## Hunting through crystals of three elements for a target refractive index

Using PBE in Quantum ESPRESSO, I searched 13 crystals of three elements for a refractive index of 2.84, within 0.05, one calculation at a time. I started from earlier calculations, which provide the band gap of every candidate, as listed below.

```
candidate  structure  band gap (eV)
CsKCl2        P4/mmm            4.6
PbTiO3        I4/mcm            1.6
Al2SbP            Cm            1.1
CsK3Br4        Im-3m            3.8
SiGe3C4        P-43m            1.8
Si3GeC4        P-43m            1.6
PbTiO3          Amm2            2.2
TiZnO3           R-3            3.1
KNbO3            R3m            2.5
SrBrF         P4/nmm            5.0
BaCdF4        P4/mmm            3.8
LiBeP         P4/nmm            1.2
Ca3PCl3        Pm-3m            1.8
```

Among crystals of three elements, earlier results suggest that a larger band gap mostly goes with a lower refractive index. That gave me a way to choose.

1. I started with CsK3Br4, which gives 1.69.
2. That is too low, so next comes a crystal with a smaller band gap: Al2SbP, with 1.1 eV. It gives 3.23.
3. That is too high, so next comes a crystal with a larger band gap: PbTiO3 (Amm2), with 2.2 eV. It gives 2.63.
4. The result is below the target, so I picked SiGe3C4, whose band gap is smaller at 1.8 eV. It gives 2.80.

So this is the crystal the search was meant to find.